VWS4 (single layer): lattice parameter a against share of S replaced by Se

At what share of S replaced by Se does the lattice parameter a of VWS4 (single layer) reach 3.295 Å, within 0.006 Å? To be settled by r2SCAN calculations in the unnamed plane-wave code. Only 0, 25, 50, 75 and 100 % can be run, and nothing else is available.

Run 1, at 0 %, gives 3.186 Å. A value below the target at the end of the range leaves only one direction open. The run with 25 % comes next and gives 3.223 Å.

From a linear estimate the target lies at about 74 %. The run at 75 %, as near as is available, gives 3.294 Å. This is close enough to 3.295 Å, so the search ends here, after three runs.